### Finding the strain along [100] under uniaxial stress that gives CoPtSiGe (P2_1) the right volume per atom

Calculations with PBE in CP2K 2026.2 are used to track down the strain along [100] under uniaxial stress at which the volume per atom of CoPtSiGe (P2_1) comes to 13.953 Å³, allowing a margin of 0.004 Å³. Runs are available at -2.4, -1.2, 0, +1.2 and +2.4 % and at no other settings.

At +2.4 %, the opening run comes out at 13.974 Å³.

So far the result is too high. Physics offers a guide here: stretching a crystal usually gives it more volume. Following that hint, the next run uses 0 % and yields 13.935 Å³.

On a linear estimate, the target lies at about +1.1 %. The nearest setting that can be used is +1.2 %, and it gives 13.954 Å³.

The result sits close enough to the target to count as a hit, and the search finishes after three runs.